We search 9 crystals of space group Pmm2 that contain iridium for one with a net spin moment per atom of 1.282 μB, within 0.040 μB, computing candidates one by one with PBE in VASP 6.6.1.

From earlier calculations, the mean nearest-neighbour distance of every candidate is already known:

| candidate | mean nearest-neighbour distance (Å) |
|---|---|
| CoIrW5Mo | 2.54 |
| CoRh2Ir | 2.66 |
| Ag2PtIr | 2.76 |
| MnAuIr2 | 2.66 |
| Fe2Ni3Pd2Ir | 2.54 |
| Co2NiIr | 2.54 |
| FeNi2Ir | 2.53 |
| Fe2Ni2PdIr3 | 2.61 |
| Co3Ir | 2.52 |

Earlier results for crystals of space group Pmm2 that contain iridium show that those with a larger mean nearest-neighbour distance mostly have a smaller net spin moment per atom. This guides the choice of candidates.

We start with Ag2PtIr, which gives 0.048 μB. With the result too low, we turn to FeNi2Ir, which has a smaller mean nearest-neighbour distance (2.53 Å). Result: 1.046 μB. The value lies below the target. Next is Co3Ir, whose mean nearest-neighbour distance of 2.52 Å is smaller, and it gives 1.276 μB. The search is therefore over: this crystal meets 1.282 μB.